Searching crystals with the rock-salt structure for a target elastic constant C44

Which of these 8 crystals with the rock-salt structure comes to an elastic constant C44 of 22 GPa, within 1 GPa? Each is calculated in turn with PBE+D3(BJ) using GPAW 26.7.0. Earlier calculations give the mean nearest-neighbour distance of each candidate:

```
candidate  mean nearest-neighbour distance (Å)
InSe                                      2.92
InS                                       2.80
KBr                                       3.27
LiCl                                      2.52
RbCl                                      3.29
LiBr                                      2.69
KI                                        3.50
LiI                                       2.93
```

Previous work on crystals with the rock-salt structure shows that their mean nearest-neighbour distances and elastic constants C44 mostly move in opposite directions, which guides the selection.

Starting with LiI, we obtain an elastic constant C44 of 17 GPa.

The last value is too low. A smaller mean nearest-neighbour distance points to LiBr, at 2.69 Å, which gives 22 GPa.

That settles the search: this crystal is the one wanted.